Pressure of Ir (fcc) as a function of isotropic strain

Using the unnamed code with PBE, we search for the isotropic strain that brings the pressure of Ir (fcc) to -25.1 GPa within 1.0 GPa. The accessible settings are restricted to -3, -2.5, -2, -1.5, -1, -0.5, +0.5, +1, +1.5, +2, +2.5 and +3 %.

The run at -0.5 % returns 5.4 GPa. The current value is too high, and compressing the lattice raises the pressure. The search therefore moves to +2 %, with -17.7 GPa.

The last two results, joined by a straight line, meet the target near +2.80 %. At +3 %, the closest available setting, the value is -24.4 GPa. This satisfies the tolerance, and the search is complete after three runs.